Which biaxial strain in the (100) plane gives TiTa (P4/nmm) a volume per atom of 16.87 Å³? A deviation of up to 0.04 Å³ is accepted. The volume per atom is calculated with PBEsol in SIESTA. Calculations can be done for -3, -1.5, 0, +1.5 and +3 % and for no other setting.

We start at 0 % and get 17.17 Å³. The result is too high, and stretching a crystal usually gives it more volume. So −3 % is the next setting. It yields 16.84 Å³. That is within the tolerance, so no further run is needed. Total: two runs. Between the runs, interpolation gives about −2.73 % for exactly 16.87 Å³.